Aim of this series: the biaxial strain in the (001) plane giving Si3Ge3N8 (Cc) a minimum direct gap of 3.0 eV within 0.1 eV, found from runs with PBE in VASP 6.6.1. Settings available for the runs: -1.2, 0, +1.2 and +2.4 %. Nothing in between could be run.

The series began at 0 %, with a result of 3.3 eV.

Since the value was too high and one run gave no direction, the next run was placed at +1.2 %. Result: 3.0 eV.

This result was close enough to the target of 3.0 eV, within the tolerance, and the search was finished.